### TeO3 (R-3c): minimum direct gap against thickness of a film with (11-20) faces

We look for the thickness of a film with (11-20) faces at which TeO3 (R-3c) has a minimum direct gap of 0.18 eV. A deviation of up to 0.03 eV is accepted. Each run is a PBE calculation with VASP. Only the settings 5.1, 7.6, 10.1 and 12.6 Å are available for runs.

Run 1 is at 7.6 Å and gives 0.40 eV.
We are above the target. With one point the direction is unclear, so the next run is at 12.6 Å. It yields 0.18 eV.
This matches 0.18 eV within the tolerance. No further runs are needed.